Among 10 crystals of space group Pna2_1, which has a formation energy of -0.982 eV/atom? We accept a deviation of 0.040 eV/atom. The formation energy comes from PET-MAD-S 1.6 calculations in UPET 0.3.1, one candidate at a time. Each candidate's volume per atom, taken from earlier calculations:

| candidate | volume per atom (Å³) |
|---|---|
| MgSiN2 | 10.6 |
| CdSb2 | 35.7 |
| ZnGeN2 | 11.3 |
| ZnSiN2 | 10.3 |
| CdP2 | 23.4 |
| MgSiAs2 | 23.6 |
| ZnP2 | 19.7 |
| MgSiP2 | 21.1 |
| ScInN2 | 15.0 |
| MgSiSb2 | 30.3 |

Among crystals of space group Pna2_1, those with a larger volume per atom mostly have a higher formation energy, according to earlier results. The search follows this. ZnP2 is tried first. Its formation energy is -0.336 eV/atom. We need to come down, so we choose ZnSiN2, whose volume per atom is smaller, at 10.3 Å³. This gives -1.002 eV/atom. That matches the target of -0.982 eV/atom. The search ends here.